Which pressure brings the band gap of WSe2 (P6_3/mmc) to 0.93 eV, within 0.03 eV, was established by successive PBE+D3(BJ) calculations with the unnamed code. Calculations are available only at -2, -1, 0, 0.3, 0.7, 1.5, 3, 5, 7.5 and 10 GPa, so the search is confined to these settings.

The first calculation, at 0 GPa, gives 0.87 eV.
To learn how the value responds, a second run at 0.3 GPa follows the first, too low, result. It gives 0.85 eV.
According to a linear estimate from the last two runs, the target lies near -0.90 GPa. At -1 GPa, the nearest setting available, the calculation yields 0.95 eV.
This lies within the tolerance, and the search ended there.